## Screening crystals of space group P-6 for a target elastic constant C13

Which of 13 crystals of space group P-6 reaches an elastic constant C13 of 61.63 GPa, within 4.00 GPa? Candidates are calculated one after another with PET-OMat-S in UPET. For each candidate, the volume per atom is available from earlier calculations. The values are as follows.

```
candidate    volume per atom (Å³)
V3In3N8                    15.168
Sc6SiSnB                   20.147
Ti6FeTeS                   15.961
CaMgGeSe3                  26.278
Ni3Ir3Si2Ge                12.757
Ta2VP3                     17.063
Co6SiGe2                   11.503
TiTa2Nb2WN6                11.333
TaVCN                      10.760
Hf3Co3SiGe2                14.975
Mn3Pd3AsP2                 14.713
Ta3Nb2VN6                  11.300
Ta2VN3                     10.837
```

In earlier results for crystals of space group P-6, the volume per atom and the elastic constant C13 mostly move in opposite directions. A candidate with a larger volume per atom is therefore expected to have a lower elastic constant C13.

The search starts with CaMgGeSe3: elastic constant C13 is 11.87 GPa. To raise the value, Ta2VP3 (volume per atom 17.063 Å³, so smaller) is tried: 103.54 GPa. Linear estimate: volume per atom near 21.276 Å³. The nearest remaining candidate, Sc6SiSnB at 20.147 Å³, gives 59.92 GPa. The target is met within the tolerance, and this crystal ends the search.